This search identifies, among 9 crystals of space group R3m, a crystal whose maximum zone-centre phonon frequency without LO shift equals 208.2 cm⁻¹ within 10.0 cm⁻¹, calculating one candidate at a time (SevenNet-l3i5, SevenNet).

The mean nearest-neighbour distance of each candidate is known from earlier calculations, as listed below.

| candidate | mean nearest-neighbour distance (Å) |
|---|---|
| GaIn3Sb2As2 | 2.6894 |
| TiTaSiC | 2.2828 |
| Si7GeC8 | 1.9016 |
| Hf2TiNb2C5 | 2.2522 |
| AlBAs2 | 2.2229 |
| ZrTaSiC | 2.3605 |
| HfTaSiC | 2.3508 |
| Co2NiIrSi8 | 2.3105 |
| RbS3Cl | 2.5290 |

Earlier results show that crystals of space group R3m with a larger mean nearest-neighbour distance mostly have a lower maximum zone-centre phonon frequency without LO shift. The selection follows this trend.

For AlBAs2, the first candidate, the maximum zone-centre phonon frequency without LO shift is 578.6 cm⁻¹.

This is too high, so a crystal with a larger mean nearest-neighbour distance follows: GaIn3Sb2As2 (2.6894 Å), giving 214.2 cm⁻¹.

The search stops here: this is the crystal sought.